Here, 15 crystals that contain antimony are candidates, and the task is to find one whose minimum direct gap is 0.9 eV, within 0.1 eV. Minimum direct gap is calculated for each in turn with LDA (VWN) in FLEUR. Relaxation of the structures had been done with PBE+D3(BJ) in advance. Below, the known mean atomic mass is given for each candidate.

| candidate | structure | mean atomic mass (u) |
|---|---|---|
| BiSbTeSe2 | P2/m | 123.26 |
| Sb2S3 | C2/m | 67.94 |
| BiSbTe2Se | R3m | 132.98 |
| SbAsTe2S | R3m | 96.79 |
| Sb2TeSeS | R3m | 96.43 |
| BiSbS3 | P2_1/m | 85.38 |
| AlSbTeSe2 | R3m | 86.86 |
| Be2SbI | P3m1 | 66.67 |
| InSbSe3 | R3m | 94.70 |
| SbAsTeSe2 | R3m | 96.44 |
| ScSbTeSe2 | P2/m | 90.45 |
| AgSbCl4 | C2/m | 61.91 |
| SbSBr | Pnma | 77.91 |
| CuSbS2 | Pnma | 62.36 |
| BiSbTeSe2 | R3m | 123.26 |

Among crystals that contain antimony, a higher mean atomic mass has mostly gone with a smaller minimum direct gap in earlier results. The search uses this as a guide.

1. First, SbAsTeSe2 is calculated, giving 0.3 eV.
2. Since the result is too low, Be2SbI is chosen for its lower mean atomic mass (66.67 u). It gives 0.2 eV.
3. The result for Be2SbI moved away from the target, against the rule of thumb, so mean atomic mass is not all that counts. The search goes on. AgSbCl4 follows, as its mean atomic mass of 61.91 u is lower and the last result was too low. The result is 1.5 eV.
4. Using a straight line through the last two results, the target mean atomic mass is about 64.11 u. Among the remaining candidates CuSbS2 is closest, at 62.36 u, and yields 0.9 eV.

Here the result falls within the tolerance, identifying this crystal as the one looked for.